The question here is at which pressure the density of states near the Fermi level of CsSb2Se6 (Fd-3m) reaches 0.507 states/eV per atom, within 0.004 states/eV per atom. I answered it with PBE calculations in VASP 6.6.1. I could run the calculations only at the following settings: 0, 1.5, 3 and 4.5 GPa.

At 0 GPa, the first calculation yielded 0.547 states/eV per atom.

Since the first result, taken at the outermost setting, was too high, only one direction was left to explore. The next run used 3 GPa and returned 0.481 states/eV per atom.

From a straight line through the previous two runs, I estimated about 1.8 GPa. The nearest setting available was 1.5 GPa, where the value came out as 0.508 states/eV per atom.

This is within the tolerance, so the search ended there after three runs.

The runs described above are listed below in the order in which I carried them out.

```
pressure (GPa)  DOS within 0.4 eV of the Fermi level (states/eV per atom)
0                                                                   0.547
3                                                                   0.481
1.5                                                                 0.508
```